Which of 15 single layers has an effective electron mass of 0.24 mₑ, within 0.02 mₑ? We answer this by calculating the effective electron mass of one candidate after another with PBEsol in GPAW 26.7.0. For each candidate, the minimum direct gap from earlier calculations is given below.

```
candidate      minimum direct gap (eV)
In2S3                             1.80
ZnSnS2                            1.81
HgBiSe2S                          0.85
Pb3ICl5                           2.80
BaBi2Te4                          1.30
Sn4SeS7                           1.38
SiPH6F                            5.19
GeSnS4                            1.12
PbI2                              2.80
Ge4SeS7                           0.57
AlGaAu2Te2Se2                     0.58
CaH2O2                            3.75
NaNbCl6                           2.30
Cd3ICl5                           3.53
CdH2O2                            2.21
```

The choice of candidates follows a trend from earlier results for single layers: a larger minimum direct gap mostly comes with a larger effective electron mass.

We start with Cd3ICl5, which gives 0.43 mₑ.

Being above the target, the result calls for a smaller minimum direct gap. The next candidate, PbI2 at 2.80 eV, gives 0.25 mₑ.

This crystal is therefore the one sought, found after two runs.